Question: at which pressure does the density of Be3AlBi2P (P-6m2) reach 6.13 g/cm³, within 0.03 g/cm³? I answer it with PBE calculations in VASP. Runs are possible at 0, 2, 4 and 8 GPa only, so I have to work with those points.

The first setting I try is 0 GPa. Result: 5.93 g/cm³.

Pressure raises the density. With the current value too low, that points me to 2 GPa, and the run there gives 6.13 g/cm³.

Close enough to 6.13 g/cm³. I stop the search after two runs.